Among 15 crystals that contain gallium, a crystal with a band gap of 0.778 eV, within 0.060 eV, is sought. Calculations with PBE in CP2K are carried out for one candidate after another. All calculations were performed on structures previously relaxed with r2SCAN.

For all candidates, the mean atomic mass is known beforehand. The values are listed below.

```
candidate            mean atomic mass (u)
GaInTe2 (R-3m)                     109.94
AlGaInSb2As (Pm)                    88.33
GaInAg2Se4 (I-4)                    89.52
AlGa3Sb4 (Amm2)                     90.40
GaCuS2 (I-42d)                      49.35
Ga3Ag (Cmmm)                        79.26
AlGaIn6Se8 (Amm2)                   88.59
YGaBN3 (P3m1)                       35.24
Sc8Al2GaInN12 (P-1)                 31.93
LuGaO3 (R3c)                        58.54
Ga2In4Sb3As3 (C2)                   99.06
GaB5Sb5As (Cm)                      67.29
GaIn2Se3 (Immm)                     89.38
AlGaIn4N6 (Cm)                      53.34
GaB2PN2 (P3m1)                      25.06
```

A trend known from earlier results for crystals that contain gallium was used: a higher mean atomic mass mostly goes with a smaller band gap.

For the first candidate, AlGaIn4N6, a value of 0.501 eV is found.

With the result too low, GaCuS2 is taken next, as its mean atomic mass of 49.35 u is lower. It gives 0.784 eV.

The target of 0.778 eV is matched within the tolerance by this crystal, and the search was closed after two runs.